Which pressure brings the minimum direct gap of AlH3 (R-3c) to 2.976 eV? We accept anything within 0.040 eV. To find out, we run PBE in VASP. There are runs at 0, 1.5, 3 and 4.5 GPa. Those are the only settings we can use.

The search begins at 0 GPa, which gives 2.276 eV. At the extreme setting used first, the computed value is too low. The remaining settings lie on a single side, and 1.5 GPa is taken next. It gives 2.592 eV. Use the last two points for a linear estimate. That gives about 3.3 GPa. The available setting nearest to it is 3 GPa, with 2.818 eV. From a straight line through the last two runs, the target sits at roughly 4.0 GPa. Running at 4.5 GPa, the closest option, gives 2.985 eV. That result falls inside the tolerance. The search ends here, with four runs in total.